For InSb3Te6 (Cm), we ask which shear strain between [001] and [010] gives a mean nearest-neighbour distance of 2.9984 Å, with a tolerance of 0.0010 Å, and answer it with PBE+D3(BJ) runs in VASP 6.6.1. Runs can be performed at 0, +1.8, +3.6 and +5.4 %, but not at any intermediate setting.

At +5.4 %, the first result is 2.9719 Å. A value that is too low at an end setting leaves only one direction open. Moving that way, we try +1.8 % next and find 2.9911 Å. A straight line through the last two runs reaches the target at about +0.4 %. The nearest available setting, 0 %, gives 2.9991 Å. That result meets the target of 2.9984 Å within the tolerance, and we stop after three runs.